We seek, among 12 crystals that contain selenium, a crystal whose band gap equals 2.6 eV to within 0.1 eV. Each candidate is computed in turn with N12-SX in VASP. All structures had previously been relaxed at the r2SCAN level.

The table below lists the known mean atomic mass of every candidate.

| candidate | structure | mean atomic mass (u) |
|---|---|---|
| IrSnSe | P2_1/c | 129.97 |
| MgSiSe3 | R-3 | 57.86 |
| PbSe2 | I4/mcm | 121.71 |
| InCuSe2 | P-4m2 | 84.08 |
| MgTiSe3 | R-3 | 61.82 |
| Cu2SiSe3 | Cc | 65.35 |
| TeSeO6 | R-3 | 37.82 |
| BeAg2SnSe4 | I-4 | 82.42 |
| MgSnSe3 | R-3 | 75.99 |
| PbSeS | P4/mbm | 106.08 |
| MgHfSe3 | R-3 | 87.94 |
| SiSe2 | P3_221 | 62.01 |

For crystals that contain selenium, earlier results show that a higher mean atomic mass mostly goes with a smaller band gap. This trend guides the choice of the next candidate. First in line is MgHfSe3, with a band gap of 2.1 eV. A lower mean atomic mass is needed, and Cu2SiSe3 (65.35 u) is calculated next, returning 1.5 eV. The result for Cu2SiSe3 moved away from the target, against the rule of thumb, so mean atomic mass is not the only factor. The search continues. Next is TeSeO6, whose mean atomic mass of 37.82 u is lower. Its result is 2.6 eV. With this, the crystal sought is found after three runs.